The task is to find the thickness of a film with (0001) faces that brings the electron affinity of MgGeO3 (R-3) to 2.75 eV, within 0.01 eV. Calculations with LDA in GPAW answer it. We relax the crystal structures with PBE before these calculations. At present the workflow accepts just the settings 4.6, 9.3, 13.9 and 18.6 Å.

The first run, at 13.9 Å, gives 2.72 eV.

Since the value is too low and one point gives no direction, we make a second run at 9.3 Å. It yields 2.69 eV.

We moved the wrong way. A run on the other side, at 18.6 Å, gives 2.75 eV.

The result matches 2.75 eV within the tolerance, and the search stops after three runs.